This record addresses the following question: which of 11 crystals that contain zirconium has a bulk modulus of 111.04 GPa, within 6.00 GPa? The bulk modulus is calculated for one candidate at a time with HSE06 in the unnamed plane-wave code. The table below lists, for each candidate, the mean nearest-neighbour distance obtained in earlier calculations.

\begin{tabular}{lr}
\hline
candidate & mean nearest-neighbour distance (Å) \\
\hline
ZrMnIrGe (F-43m) & 2.678 \\
Zr3VC4 (Cmmm) & 2.232 \\
ZrCoGe2 (P4/nmm) & 2.536 \\
Zr2Ti2CuAg (P4mm) & 2.804 \\
ZrV3C4 (Pm-3m) & 2.138 \\
Sr2ZrPdO6 (Fm-3m) & 2.143 \\
ZrTiAg (P4/nmm) & 2.851 \\
Zr3Al3Cu2Pd (P-62m) & 2.613 \\
ZrPb2 (Cmcm) & 3.080 \\
Zr4Si3Ge5 (Cm) & 2.632 \\
ZrNiGe2 (P4/nmm) & 2.565 \\
\hline
\end{tabular}

Among crystals that contain zirconium, a larger mean nearest-neighbour distance has mostly gone with a lower bulk modulus in earlier results, and the search uses this as a guide.

ZrCoGe2 is taken first. Its bulk modulus comes out as 141.18 GPa.

The value is above the target. Next comes a crystal with a larger mean nearest-neighbour distance: ZrMnIrGe, at 2.678 Å. Its result is 213.92 GPa.

ZrMnIrGe moved the result away from the target, showing that the mean nearest-neighbour distance is not all that matters. To bring the result down, a crystal with a larger mean nearest-neighbour distance is chosen, namely ZrPb2 at 3.080 Å, and it yields 79.78 GPa.

Since the result is below target, ZrTiAg is chosen for its smaller mean nearest-neighbour distance of 2.851 Å. It gives 113.68 GPa.

This value lies within the tolerance, which identifies the crystal sought. The search stops after four runs.